# Searching crystals of two elements for a target elastic constant C11

This search goes through 12 crystals of two elements to find one with an elastic constant C11 of 34.5 GPa within 4.0 GPa. Candidates are calculated one by one using PBE+D3 in CP2K 2026.2.

Here are the mean nearest-neighbour distances of the candidates, all from earlier calculations.

```
candidate    structure  mean nearest-neighbour distance (Å)
RbC8            P6/mmm                                1.633
CdSe         rock salt                                2.845
Ba2O3           I4_1md                                2.209
CdTe          wurtzite                                2.841
SrCd         CsCl type                                3.507
InP               R-3m                                2.407
LaPb3       Cu3Au type                                3.488
Li3In            Fm-3m                                2.848
CdS          rock salt                                2.730
GaAs       zinc blende                                2.481
Sb2Se3            R-3m                                2.864
LiCl         rock salt                                2.547
```

Earlier results for crystals of two elements show that those with a larger mean nearest-neighbour distance mostly have a lower elastic constant C11. We use this to guide the choice.

First we calculate InP and get 98.7 GPa.

That is too high, so we move to a crystal with a larger mean nearest-neighbour distance: LiCl, at 2.547 Å. It gives 62.2 GPa.

The last two results give a linear estimate of about 2.653 Å for the mean nearest-neighbour distance. Of the crystals still left, CdS is closest at 2.730 Å. Its result is 138.8 GPa.

The result for CdS breaks the rule of thumb, a reminder that the mean nearest-neighbour distance is not the only factor. The search continues. Since the result is too high, the next candidate should have a larger mean nearest-neighbour distance. We take Sb2Se3 (2.864 Å) and get 90.2 GPa.

The value is above the target, so we go to a larger mean nearest-neighbour distance. LaPb3, with 3.488 Å, gives 68.1 GPa.

Too high. We pick SrCd, whose mean nearest-neighbour distance is larger at 3.507 Å, and obtain 37.0 GPa.

This is the one we were looking for, found after six runs.